Which of 10 crystals that contain aluminium has a band gap of 0.5 eV, within 0.1 eV? The band gap is calculated for one candidate at a time, with PBEsol in Quantum ESPRESSO. The geometries were taken from an earlier relaxation with rev-vdW-DF2. The following table gives the known mean atomic mass of each candidate.

| candidate | mean atomic mass (u) |
|---|---|
| AlB3N4 (Pmm2) | 14.4 |
| AlB3N4 (P-6m2) | 14.4 |
| AlBN2 (Pmma) | 16.5 |
| AlAuS2 (P4/mmm) | 72.0 |
| AlGa2BN4 (P-6m2) | 29.2 |
| AlPN2 (Pmma) | 21.5 |
| AlBN2 (C2/m) | 16.5 |
| AlPN2 (C2/m) | 21.5 |
| AlBP2 (C2/m) | 24.9 |
| AlBN2 (Pmmn) | 16.5 |

A trend known from earlier results for crystals that contain aluminium was used: a higher mean atomic mass mostly goes with a smaller band gap.

AlBN2 (Pmma) is calculated first. A band gap of 2.3 eV is obtained. A crystal with a higher mean atomic mass is required, as the last value is too high. AlGa2BN4, whose mean atomic mass is 29.2 u, yields 1.5 eV. Since the value is too high, a candidate with a higher mean atomic mass is chosen. AlAuS2 (72.0 u) gives 0.0 eV. Outcome of the search: no match found. The interval from 29.2 u to 72.0 u in mean atomic mass was pointed to by the data and by the selection rule, and no untried candidate is located there. The closest value, 0.0 eV, belongs to AlAuS2.